Our aim is a band gap of 0.757 eV for BaSn2PbS4 (C2/m), within 0.007 eV. The setting to vary is the biaxial strain in the (010) plane, and each run is an LDA calculation in FLEUR MaX-R8.1. The geometries used here come from an earlier relaxation with PBEsol. Runs can be done at 0, +0.5, +1 and +1.5 %, but not at any setting in between or beyond.

A first calculation at 0 % yields 0.693 eV. The first run used the setting at one end of the range, and its value came out too low. That leaves only settings on one side, so the next run uses +0.5 %. It gives 0.757 eV. That meets the target of 0.757 eV. The search is complete after two runs.